Using WC in SIESTA, we will calculate the formation energy of 11 crystals that contain strontium one by one until we find one at -3.3031 eV/atom, allowing a deviation of 0.1000 eV/atom. The following table shows the mean atomic mass of each candidate, known in advance.

```
candidate          mean atomic mass (u)
SrCaTi2O6 (P4mm)                     32
SrCdPF (P4/nmm)                      63
BaSrPb2O6 (Fm-3m)                    74
Sr2MgB2O6 (C2/m)                     29
SrMn4O8 (R-3m)                       33
BaSr2Zr3O9 (Cmmm)                    49
Sr2CaTe3 (P-3m1)                    100
SrBiAsS6 (P312)                      63
Sr6Ca5La3 (Pm)                       82
SrCa3O4 (Pm-3m)                      34
SrCaZr2O6 (Cmmm)                     41
```

Here a trend helps: among crystals that contain strontium, a higher mean atomic mass mostly goes with a higher formation energy, according to earlier results. This guides which candidate to try next.

1. We begin with Sr6Ca5La3. Its calculated formation energy is 0.0819 eV/atom.
2. Because the result is too high, we choose SrCaTi2O6, whose mean atomic mass of 32 u is lower. Its result is -3.3470 eV/atom.

That value is close enough to the target of -3.3031 eV/atom, and this crystal is the one the search was after. It took two runs.